Problem: which of 15 crystals that contain cobalt has a density of 7.01 g/cm³, within 0.20 g/cm³? The density is calculated with SevenNet-l3i5 in SevenNet, one candidate at a time.

The mean atomic mass is already known for each candidate and is listed below.

```
candidate,mean atomic mass (u)
MnCoNi6 (Amm2),58.3
Co3Ni4Cu (P2/m),59.4
MnCoB8 (P2/m),20.0
Co2Mo3Si3 (Cmcm),61.2
ZrFeCo (Imma),68.7
CoCu2Pt (R3m),95.3
CoSi2 (P6/mmm),38.4
CoNi2Ru (F-43m),69.3
CoNi2RuSi8 (P2/m),41.8
TiCoSi3Ge (C2),43.9
Al2CoCu2 (R3m),48.0
Fe3CoNi8 (Pmmm),58.0
Mn3CoNiPt (P4mm),79.6
CoNi3Cu2Sn6 (P-3m1),89.5
V2CoNiSiGe (I2_12_12_1),53.4
```

In earlier results for crystals that contain cobalt, the mean atomic mass and the density mostly rise together: a higher mean atomic mass, a higher density. This trend guides the search among the candidates.

1. The search begins with TiCoSi3Ge, which gives 5.38 g/cm³.
2. To raise the result, MnCoNi6 is taken next, with a higher mean atomic mass of 58.3 u. It gives 8.87 g/cm³.
3. Fitting a straight line to the last two results gives a mean atomic mass of roughly 50.6 u. Of those left, Al2CoCu2 (48.0 u) is nearest, and its value is 6.19 g/cm³.
4. The linear estimate from the last two results is a mean atomic mass of about 51.2 u. The closest remaining candidate is V2CoNiSiGe, at 53.4 u, which gives 6.39 g/cm³.
5. The last result is too low, so the next candidate has a higher mean atomic mass: Fe3CoNi8, with 58.0 u. It gives 8.73 g/cm³.

The search ends without a match. From the results so far and the rule that guided the search, the wanted crystal should have a mean atomic mass between 53.4 u and 58.0 u, but none of the untried candidates falls in that interval. The closest result was that of V2CoNiSiGe, at 6.39 g/cm³.